# Tuning the volume per atom of TaMo7 (C2/m) through the pressure

The question here is which pressure brings the volume per atom of TaMo7 (C2/m) to 15.1 Å³ within 0.1 Å³. It is answered with r2SCAN calculations in GPAW. The choice is limited to 0, 4, 8 and 16 GPa, because runs were possible only at these settings.

We start at 8 GPa, which gives 15.5 Å³. Up to this point the value was too high. It is known that pressure lowers the volume per atom, so the search moved to 16 GPa and obtained 15.1 Å³. The difference from the target is within the tolerance, and the search was complete after two runs.